**Finding the biaxial strain in the (001) plane that gives AlGa7P8 (P-4m2) a chosen in-plane stress**

The in-plane stress of AlGa7P8 (P-4m2) should come to 3.207 GPa, within 0.300 GPa. The question is which biaxial strain in the (001) plane achieves this. Runs with PBEsol in the unnamed plane-wave code are used to find out. Only -2.4, -1.2, +1.2 and +2.4 % can be used. Other settings are not available for runs.

The first run is at −1.2 %. It gives −1.740 GPa. So far the result is too low. Since more stretching needs more tensile stress, the search moves to +2.4 %. That run gives 3.082 GPa. This lies within the tolerance. The search took two runs.